# The effective hole mass of sheets that contain zirconium: selection of a crystal with the wanted value

The effective hole mass is calculated with PBE+D3(BJ) in VASP for one candidate at a time, until one of 13 sheets that contain zirconium gives 5.34 mₑ within 0.09 mₑ. For each candidate, the minimum direct gap from previous calculations is shown in the table below.

| candidate | form | minimum direct gap (eV) |
|---|---|---|
| ZrPI | single layer | 1.9 |
| ZrSeS | 5 layers | 1.1 |
| ZrMo2O8 | 2 layers | 3.3 |
| ZrHf3N4Cl4 | 2 layers | 2.4 |
| ZrHfSe4 | 2 layers | 0.3 |
| ZrNCl | 2 layers | 2.1 |
| ZrHf3Se8 | single layer | 0.5 |
| Zr2Se3S3 | single layer | 0.5 |
| ZrSn2S6 | 2 layers | 1.3 |
| ZrHf3S8 | single layer | 1.1 |
| ZrSe2 | single layer | 1.1 |
| Zr2HfSnS8 | single layer | 1.2 |
| Zr3Se2S4 | single layer | 0.9 |

Among sheets that contain zirconium, a larger minimum direct gap has mostly been found together with a larger effective hole mass in earlier calculations, and the search is guided accordingly.

The first candidate is ZrHf3Se8, with an effective hole mass of 0.17 mₑ. Too low. A larger minimum direct gap is chosen next, that of ZrMo2O8 (3.3 eV), which yields 5.29 mₑ. With two runs made in total, this crystal is identified as the one sought.